The question was which of these 12 crystals that contain zinc has a band gap of 1.18 eV, give or take 0.07 eV. I ran the candidates one by one with r2SCAN+rVV10 in VASP.

Earlier calculations give the formation energy for each candidate:

```json
[
  {"candidate": "ZnCd2Sn3O6", "structure": "P4mm", "formation energy (eV/atom)": -1.1553},
  {"candidate": "ZnSnSe2", "structure": "P-6m2", "formation energy (eV/atom)": -0.4359},
  {"candidate": "ZnSi4PbN2", "structure": "P-6m2", "formation energy (eV/atom)": 0.1568},
  {"candidate": "CaZnSn2O4", "structure": "P4mm", "formation energy (eV/atom)": -1.8022},
  {"candidate": "Zn2CdSn3O6", "structure": "P4mm", "formation energy (eV/atom)": -1.2018},
  {"candidate": "ZnCdCuO3", "structure": "P4mm", "formation energy (eV/atom)": -0.8732},
  {"candidate": "Mg2ZnSn3O6", "structure": "Pm", "formation energy (eV/atom)": -1.8254},
  {"candidate": "ZnPb3Se2S2", "structure": "Cm", "formation energy (eV/atom)": -0.5820},
  {"candidate": "ZnS", "structure": "Cmcm", "formation energy (eV/atom)": -0.6360},
  {"candidate": "ZnMoO4", "structure": "C2/c", "formation energy (eV/atom)": -2.0196},
  {"candidate": "ZnSn4PbN2", "structure": "P-6m2", "formation energy (eV/atom)": 0.3114},
  {"candidate": "ZnPbSe2", "structure": "Cm", "formation energy (eV/atom)": -0.5391}
]
```

Earlier results help here. For crystals that contain zinc, those with a higher formation energy mostly show a smaller band gap. So the formation energy guides the search.

Zn2CdSn3O6 came first, with a result of 0.00 eV.

That falls short. A crystal with a lower formation energy should help, so I ran ZnMoO4, whose formation energy is -2.0196 eV/atom. It gave 2.96 eV.

A straight line through the two latest results hits the target at a formation energy of about -1.5278 eV/atom. The best match left is CaZnSn2O4, at -1.8022 eV/atom, and it gave 1.67 eV.

I stopped the search after three runs. We were aiming at 1.18 eV, and the crystal did not turn up. From the results and the search rule, its formation energy should be between -1.8022 eV/atom and -1.2018 eV/atom. There is no untried candidate in that range. The nearest result was for CaZnSn2O4, at 1.67 eV.